Mean nearest-neighbour distance of BaTiO3 (P4mm) as a function of strain along [100] under uniaxial stress

The aim is the strain along [100] under uniaxial stress giving BaTiO3 (P4mm) a mean nearest-neighbour distance of 2.0712 Å, within 0.0010 Å, found by LDA calculations in GPAW 26.7.0. Results are available solely for -2, -1, 0, +1 and +2 %.

A first calculation at 0 % yields 2.0848 Å. With the current value too high, the search moves to -2 %, because stretching a crystal usually moves its atoms apart. This setting gives 2.0707 Å. The target of 2.0712 Å is thus met within the tolerance. Interpolation between the runs places the exact value of 2.0712 Å at about -1.93 %.